**Finding the pressure that gives TiTaNb2N4 (P4/mmm) a desired lattice parameter a**

The question addressed here is at which pressure the lattice parameter a of TiTaNb2N4 (P4/mmm) reaches 3.058 Å, within 0.001 Å, and it is answered by PBEsol calculations in VASP 6.6.1. Calculations are available only at 0, 1.5, 3, 4.5 and 6 GPa, so the answer can be given only in terms of these settings.

The first run, at 0 GPa, gives 3.075 Å. The present value is too high. Given that pressure usually shortens the lattice parameters, the appropriate step is towards 1.5 GPa, and the run at that setting returned 3.071 Å.

The last two runs, joined by a straight line, suggest that the target lies at about 6.4 GPa. The next run therefore uses 6 GPa, the nearest setting available, and gives 3.058 Å. With this value inside the tolerance, the search is complete, having taken three runs in total.